At which strain along [001] under uniaxial stress does TaNb3C4 (Pmmm) have a density of 9.34 g/cm³, within 0.01 g/cm³? Calculations with r2SCAN in GPAW provide the answer. Runs exist for -1.5, 0, +1.5 and +3 % and for no other settings, so the question has to be answered on this grid.

The search begins at 0 %, where the value is 9.41 g/cm³. As stretching a crystal usually lowers its density, and the present value is too high, the search moves towards +3 %. With this setting we obtain 9.28 g/cm³.

The linear estimate from the last two runs is about +1.6 %. The nearest available setting is +1.5 %, and there the value is 9.34 g/cm³. The search ends here after three runs. At +1.5 % the value is 9.34 g/cm³, which meets the target.